The task is to pick out, among 10 films with (11-20) faces that contain oxygen, one with an electron affinity of 4.97 eV, within 0.10 eV. Each candidate is calculated in turn with PBEsol in SIESTA 5.4.2.

The table below gathers the band gap of each candidate, taken from earlier calculations.

```
candidate         crystal structure    film  band gap (eV)
Al3GaO6(11-20)                  R-3   4.8 Å           2.87
LiInO2(11-20)                  R-3m   9.5 Å           1.44
La2O3(11-20)                  P-3m1   9.8 Å           3.21
ZnCdO2(11-20)                  P3m1  13.5 Å           0.60
MgZn3O4(11-20)                 P3m1   6.5 Å           1.99
Al2O3(11-20)                    R-3   7.2 Å           3.47
Na2TaNbO6(11-20)                R-3   5.5 Å           3.37
YAlO3(11-20)                   P3m1   6.6 Å           3.90
RbBrO3(11-20)                   R3m   6.1 Å           3.93
AlInO3(11-20)                   R3c   5.2 Å           1.65
```

Earlier results for films with (11-20) faces that contain oxygen offer a useful guide: among them, a larger band gap mostly goes with a smaller electron affinity. That pattern shapes the choice of which candidate to try. For Al3GaO6(11-20), the first crystal tried, the result is 4.09 eV. The value lies below the target. A smaller band gap is needed, and MgZn3O4(11-20), with 1.99 eV, gives 3.72 eV. MgZn3O4(11-20) breaks the rule of thumb by moving away from the target, so more than the band gap must be at work. The search continues nonetheless. Being too low, the result points towards a smaller band gap, so ZnCdO2(11-20) is tried next. Its band gap is 0.60 eV, and it yields 4.90 eV. The result sits close enough to the target to settle the matter, and the search ends with this crystal after three runs.